### Finding the strain along [001] under uniaxial stress that gives SnO2 (rutile) a chosen volume per atom

Which strain along [001] under uniaxial stress gives SnO2 (rutile) a volume per atom of 12.59 Å³, within 0.01 Å³? To find out, we calculate the volume per atom with MACE-MPA-0 in MACE 0.3.16 at several settings. Only the settings -0.8, 0, +0.8 and +1.6 % are open to calculation, and no values in between can be tried.

Our first calculation is made at 0 %. It gives 12.53 Å³. So far the value is too low. Physics gives a clear hint here: stretching a crystal usually gives it more volume. Following that hint, we move to +0.8 % and obtain 12.56 Å³. Drawing a straight line through the last two results, we expect the target at roughly +1.60 %. We run at +1.6 %, the closest available setting, and obtain 12.59 Å³. The search is finished, since this value is close enough to 12.59 Å³. It took three runs.